The task is to identify, from 11 films that contain arsenic, a crystal whose ionisation energy equals 5.003 eV within 0.020 eV. I proceed candidate by candidate, calculating the ionisation energy with r2SCAN in VASP. From earlier calculations, the mean nearest-neighbour distance of each candidate is already known. I list these values in the following table.

```
candidate           crystal structure    film  mean nearest-neighbour distance (Å)
AlTlAsP(11-20)                   P3m1   8.2 Å                                2.439
GaAs(10-10)                  wurtzite  10.3 Å                                2.416
Ga3Sb2As(100)                   I-4m2   4.2 Å                                2.513
Ga5As3P2(100)                    Imm2   3.9 Å                                2.326
BaAgAs(11-20)                P6_3/mmc   9.1 Å                                2.800
Ga3As2P(010)                     Imm2   5.9 Å                                2.392
AlGa4Sb2As3(11-20)                R3m   8.3 Å                                2.500
Ga3In2SbAs4(11-20)                R3m   8.4 Å                                2.497
Al2GaAs2P(010)                   Imm2  11.9 Å                                2.388
Al5AsP4(100)                     Imm2   7.8 Å                                2.337
AlIn2As2P(010)                   Imm2  12.5 Å                                2.491
```

In earlier results for films that contain arsenic, the mean nearest-neighbour distance and the ionisation energy have mostly moved in opposite directions, a larger mean nearest-neighbour distance going with a lower ionisation energy. I follow this trend in picking the next candidate.

A first calculation, for Ga3As2P(010), gives 5.437 eV. Since the value exceeds the target, the next candidate should have a larger mean nearest-neighbour distance. I chose AlIn2As2P(010) (2.491 Å) and obtained 5.205 eV. Too high. The next choice is therefore Ga3Sb2As(100), with a larger mean nearest-neighbour distance of 2.513 Å. Its result is 5.011 eV. I stop here, since this crystal meets the target of 5.003 eV.